Our goal is a crystal with a maximum zone-centre phonon frequency without LO shift of 1032.6 cm⁻¹, within 30.0 cm⁻¹, among 13 crystals that contain silicon. With PBE in GPAW, we calculate one candidate at a time until we find one.

Earlier calculations already give the mean nearest-neighbour distance for each candidate, as listed in the following table.

```
candidate,structure,mean nearest-neighbour distance (Å)
FeNiSi2,P2_1,2.32
SiC,P-6m2,1.77
TiSiC2,P6_3mc,1.93
LaTaSi2O8,I-4m2,1.76
Si6GeSn,P-42m,2.42
NbSi2,I4/mmm,2.69
TaSiGe2,P-4m2,2.48
MgSiN2,P3m1,1.80
MnAgSi,half-Heusler,2.60
CaAl2SiPb,P3m1,2.70
Si2Ge3Sn,I-4m2,2.49
Si5Ge3,Cmm2,2.40
BaSi,Cmcm,2.96
```

The choice of candidates is guided by earlier results for crystals that contain silicon, in which a larger mean nearest-neighbour distance mostly comes with a lower maximum zone-centre phonon frequency without LO shift.

Our first choice is SiC. Its maximum zone-centre phonon frequency without LO shift is 860.6 cm⁻¹. Too low. A crystal with a smaller mean nearest-neighbour distance should bring us closer, so we try LaTaSi2O8 with 1.76 Å, which gives 1010.0 cm⁻¹. That makes this crystal the one sought, and no further candidates need to be checked.